### Finding the number of layers for a target band gap in ZrSeS (P3m1)

For ZrSeS (P3m1), the band gap depends on the number of layers. This search finds the number of layers that gives a band gap of 1.676 eV, within 0.010 eV. The calculations are done with HSE06@PBE in GPAW. r2SCAN+D3(BJ) was used for an earlier relaxation of the crystal structures. Runs are possible only at the following settings: 1, 2, 3 and 5 layers.

The search starts at 3 layers. The result is 1.536 eV. Since the value is too low, the setting has to change. Which way to change it is unknown after one run. The run at 2 layers gives 1.584 eV.

The direction was right, but the step was too small. A run at 1 layer, further along, follows. The result is 1.673 eV. The result is close enough to the target. The search finishes after three runs.